### Search among crystals of two elements for a target density

For 11 crystals of two elements, the question is which one has a density of 7.6 g/cm³ within 0.5 g/cm³. Runs use PBEsol with VASP 6.6.1, one crystal at a time.

Candidates listed with their known mean atomic mass:

```
candidate,mean atomic mass (u)
PdPt (P4/mmm),150.8
Hg2Pb (P6/mmm),202.8
CoNi (WC type),58.8
Ge3P4 (P31c),48.8
SrNi5 (P6/mmm),63.5
SiSe2 (P3_221),62.0
KW (CsCl type),111.5
Nb3W (R-3m),115.6
PbO2 (P4_2/mnm),79.7
VAu3 (P4/mmm),160.5
ZnTe (P6_3/mmc),96.5
```

Earlier results for crystals of two elements show that those with a higher mean atomic mass mostly have a higher density. This trend guides the choice of candidates, and it applies only to crystals of two elements.

A first calculation for Nb3W yields 11.4 g/cm³. Above target, so a lower mean atomic mass is needed. PbO2, at 79.7 u, gives 9.3 g/cm³. Drawing a straight line through the last two results gives a mean atomic mass near 50.6 u. Ge3P4, with 48.8 u, is the closest left and gives 3.8 g/cm³. A linear estimate through the last two points gives a mean atomic mass of about 70.1 u, so SrNi5, at 63.5 u, is next. It yields 7.6 g/cm³. The value lies within the tolerance, so this crystal is the answer to the search.